Te2C (P4_2/mnm): lattice parameter c against pressure

The target is a lattice parameter c of 4.6401 Å for Te2C (P4_2/mnm), within 0.0200 Å. The setting to vary is the pressure. Each run uses HSE06+D3 in VASP. The choice of setting is limited to 0, 0.5, 1, 1.5 and 2 GPa.

At 0 GPa, the first run gives 4.8302 Å.

At this point the value is too high. The next setting follows from a known fact: pressure usually shortens the lattice parameters. So we take 0.5 GPa. This gives 4.6320 Å.

This meets the target 4.6401 Å. No further runs are needed.